# Search over biaxial strain in the (010) plane for a chosen in-plane stress of Sc4AlN5 (C2/m)

The question here is which biaxial strain in the (010) plane brings the in-plane stress of Sc4AlN5 (C2/m) to −10.4 GPa, within 0.9 GPa. I ran PET-OMat-S in UPET to find it. The available runs cover -2, -1, +1 and +2 % and nothing in between.

My first calculation is at +2 %. It gives 8.5 GPa.

With the value too high, I used what is known from physics: more stretching needs more tensile stress. That pointed me to −1 %, and the run gave −4.7 GPa.

From a straight line through the last two runs I expect the target near −2.3 %, so I go to −2 %, the closest available. The result is −9.8 GPa.

This result meets the target within the tolerance, and three runs were enough.